The task: find the strain along [11-20] under uniaxial stress at which LaCuO2 (R-3m) has a band gap of 2.34 eV, within 0.01 eV. We calculate with WC in SIESTA 5.4.2. Here the calculation accepts only a few settings, namely 0, +1, +2 and +3 %.

We begin at +1 %, which gives 2.39 eV. The result is above the target. To find the direction, we run at +3 % as well, and obtain 2.28 eV. A straight line through the last two runs reaches the target at about +1.9 %. The nearest available setting is +2 %, which gives 2.34 eV. With this value inside the tolerance, the search is complete after three runs.